Here we look for the biaxial strain in the (0001) plane at which the volume per atom of Al2Ga4P3N3 (P3m1) equals 15.549 Å³, within 0.030 Å³, based on CHGNet 0.3.0 calculations in the chgnet package. Runs are available only at the following settings: -1, 0, +1 and +2 %.

At +1 %, the starting point, the result is 15.744 Å³. So far the result is too high. It is known that stretching a crystal usually gives it more volume, which points the search toward -1 %. That run gives 15.351 Å³. Drawing a straight line through the last two results puts the target near 0.0 %. The closest setting on offer is 0 %, and it gives 15.556 Å³. So the answer is 0 %, which gives 15.556 Å³. It took three runs to get there.